This section identifies a crystal among 13 crystals that contain bismuth whose minimum direct gap equals 2.66 eV within 0.08 eV. Each candidate is calculated in turn with HSE06 in VASP. We relax all crystal structures with PBE before these calculations. The following table gives the known mean atomic mass of each candidate.

| candidate | structure | mean atomic mass (u) |
|---|---|---|
| BiSbS3 | C2 | 85.4 |
| KHf2BiO6 | Pmm2 | 70.1 |
| NaHf2BiO6 | P4mm | 68.5 |
| TiWBi2O8 | C2 | 64.8 |
| LaFe2BiO6 | R3 | 55.6 |
| NaBiTeSe | R3m | 109.6 |
| Bi2SO2 | I4/mmm | 96.4 |
| Na3BiSe3 | P2_13 | 73.6 |
| AlFe2BiO6 | R3 | 44.4 |
| TiZnBi2O6 | P4mm | 62.7 |
| NaLi2Bi3S6 | C2/m | 71.3 |
| TiMoBi2O8 | C2 | 57.5 |
| ScBiTeO2 | I4mm | 82.7 |

The choice of candidates follows a trend seen in earlier results for crystals that contain bismuth. In these, a higher mean atomic mass usually comes with a smaller minimum direct gap. We start with TiMoBi2O8 and obtain a minimum direct gap of 2.89 eV. Since the result is too high, the next candidate has a higher mean atomic mass. TiZnBi2O6 (62.7 u) gives 3.72 eV. With TiZnBi2O6, the value moves the wrong way, which shows that factors besides the mean atomic mass matter. We proceed with further candidates. A higher mean atomic mass should lower the result, so we calculate BiSbS3, with 85.4 u, and find 2.26 eV. A straight line through the last two results puts the target at a mean atomic mass of about 79.2 u. Of the remaining candidates, ScBiTeO2 comes closest (82.7 u) and gives 2.20 eV. Against expectation, the result for ScBiTeO2 is further from the target, so the mean atomic mass gives only partial guidance. We keep searching. To bring the value up, we move to Na3BiSe3, which has a lower mean atomic mass (73.6 u). Its result is 2.65 eV. This crystal fulfils the criterion, which concludes the search.